The aim is to find, among 11 crystals that contain iron, a crystal whose net spin moment per atom is 1.055 μB within 0.060 μB. We calculate one candidate after another, using LDA in Quantum ESPRESSO 7.5. The crystal structures had been relaxed with PBEsol before these calculations.

The following table summarises what earlier calculations tell us about the density of states near the Fermi level of each candidate.

| candidate | structure | DOS within 0.2 eV of the Fermi level (states/eV per atom) |
|---|---|---|
| AlFeAs2Se6 | R3m | 0.59 |
| MnFe2Ni2Pt3 | Cmmm | 1.00 |
| Fe2CoPd | P4/mmm | 1.00 |
| FeCo | Cmme | 1.19 |
| Fe3CoNiPt | P4mm | 1.07 |
| ZrFe2 | cubic Laves | 1.02 |
| FeNi | CsCl type | 1.63 |
| FeNiB2 | Imma | 0.48 |
| FeCoNi | I4mm | 1.16 |
| Fe2NiPt | R-3m | 0.88 |
| Fe2CoNi | R-3m | 1.41 |

To choose the next candidate, we rely on a trend seen in earlier results for crystals that contain iron: a higher density of states near the Fermi level mostly comes with a larger net spin moment per atom.

We start with Fe2CoPd, which gives 1.833 μB. The value is too high. AlFeAs2Se6 has a lower density of states near the Fermi level, namely 0.59 states/eV per atom, so it comes next, giving 0.263 μB. Drawing a straight line through the last two points, we expect the target at a density of states near the Fermi level of roughly 0.80 states/eV per atom. Fe2NiPt, with 0.88 states/eV per atom, is nearest among those left. Its result is 1.575 μB. The results so far and the rule that guided the search indicate that the crystal we are after should have a density of states near the Fermi level between 0.59 states/eV per atom and 0.88 states/eV per atom. None of the untried candidates falls in that range, so the search ends here without a match. The closest result was that of Fe2NiPt, at 1.575 μB.